I look among 13 crystals that contain gallium for one with a maximum zone-centre phonon frequency without LO shift of 267.11 cm⁻¹, to within 20.00 cm⁻¹. Each candidate is calculated in turn with PET-OMAD-S in UPET. I collect the volume per atom of each candidate from earlier calculations in the table below.

```
candidate           volume per atom (Å³)
GaIn2AsN2 (Imm2)                  17.511
ScGaGe (P6_3/mmc)                 17.479
Ga2InAsP2 (I-4m2)                 22.672
Ga2In3As2P3 (Imm2)                24.253
GaAl3As4 (P-4m2)                  22.866
BaSrGa10 (P6/mmm)                 21.280
ScZrGa2Ge2 (Amm2)                 17.369
GaIn4N5 (Imm2)                    14.631
Ga2CdSe4 (I-4)                    25.272
Sc3Al3Ga2N8 (Cmm2)                12.026
GaAlP2 (I-42d)                    20.293
Li3GaIn (R3m)                     16.581
YAlGaN3 (C2/m)                    10.974
```

For crystals that contain gallium, earlier results suggest that the maximum zone-centre phonon frequency without LO shift is mostly lower where the volume per atom is larger. I pick candidates on that basis.

1. First candidate: Ga2InAsP2. Its maximum zone-centre phonon frequency without LO shift comes out as 337.83 cm⁻¹.
2. Too high, so next a crystal with a larger volume per atom: Ga2In3As2P3, at 24.253 Å³. It gives 337.05 cm⁻¹.
3. Too high. I switch to a larger volume per atom, choosing Ga2CdSe4 at 25.272 Å³: 249.01 cm⁻¹.

This is the crystal I was looking for, and the search ends after three runs.